Which of 11 crystals that contain silicon has a density of 6.0 g/cm³ within 0.2 g/cm³? To answer this, candidates were calculated one after another using PET-OMAD-S as implemented in UPET 0.3.1.

The table below lists the candidates together with their mean atomic mass, which is known in advance.

```
candidate,structure,mean atomic mass (u)
Ta3Si5,P4/mmm,85.4
WSiN2,P3m1,60.0
TiSiC2,P6_3mc,25.0
Si3GeSnC3,Cm,39.0
Si3Ge2PbC2,P3m1,57.6
ZnSiN2,R3m,30.4
TiPdSi2,P2_1/m,52.6
Hf2SiGeTe8,Pmmm,123.2
MgSiS3,R-3,29.7
Si5Sn3,Pmm2,62.1
TiSi3C4,Cm,22.5
```

Earlier results for crystals that contain silicon show that those with a higher mean atomic mass mostly have a higher density, and this trend was used to guide the choice of candidates. We began with TiSi3C4, obtaining a density of 3.7 g/cm³. The value lies below the target. The next candidate, TiPdSi2, has a higher mean atomic mass of 52.6 u and yields 6.0 g/cm³. This crystal is therefore the one sought, and the search ends here.